There are 13 crystals that contain titanium to choose from, and the goal is a mean nearest-neighbour distance of 2.521 Å within 0.020 Å. Candidates are calculated in turn with MACE-MPA-0 in MACE.

For each candidate the mean atomic mass is already available, as listed here.

```
candidate          structure  mean atomic mass (u)
TiBiO3      cubic perovskite                    61
Hf2Ti2AlN5              Imm2                    55
TiO2                  rutile                    27
SrZrTiPbO6              Pmm2                    53
Sr3ZrTiO7               I4mm                    43
TiTa3                   R-3m                   148
HfTi2CN2               P-3m1                    52
TiNbP2                  Imm2                    51
HfTiSi2               P2_1/m                    71
KLaTi2O6               Fm-3m                    37
SrY2TiO6                 R32                    41
ZrTiN2                  P2/m                    42
ZrTiC2                P4/mmm                    41
```

Among crystals that contain titanium, a higher mean atomic mass has mostly gone with a larger mean nearest-neighbour distance in earlier results, so the next candidate is chosen accordingly. First up is TiO2. Its mean nearest-neighbour distance comes out at 1.960 Å. The last result lies below the target. Going to a higher mean atomic mass, the choice is HfTiSi2 with 71 u, giving 2.515 Å. That result is within the tolerance of the target, so this is the crystal the search was after.